## Which pressure gives PdTe (NiAs type) the density we want?

For PdTe (NiAs type), which pressure gives a density of 8.96 g/cm³, within 0.01 g/cm³? I find out by running rev-vdW-DF2 calculations in CP2K. Keep in mind that the calculations cover just 0, 1, 2 and 3 GPa. Values in between were not computed.

Starting at 2 GPa, I obtain 8.87 g/cm³. The value so far is too low. Since pressure raises the density, I know which side to search on, and I try 3 GPa next. It gives 8.95 g/cm³. This meets the target of 8.96 g/cm³ within the tolerance, and the search stops.